# Search over share of Ge replaced by Si for a chosen mean nearest-neighbour distance in GeSeS (Pc)

At which share of Ge replaced by Si does the mean nearest-neighbour distance of GeSeS (Pc) come to 2.187 Å, within 0.002 Å? Calculations with LDA in GPAW 26.7.0 are used to answer this. Calculations are available only at the following settings: 0, 25, 50, 75 and 100 %.

Starting at 100 %, the result is 2.181 Å.
The first run was made at a setting at one end of the range, and its value was too low, so only settings on one side remain. The next run therefore uses 75 %, which gives 2.188 Å.
This is within the tolerance, and the search ends after two runs.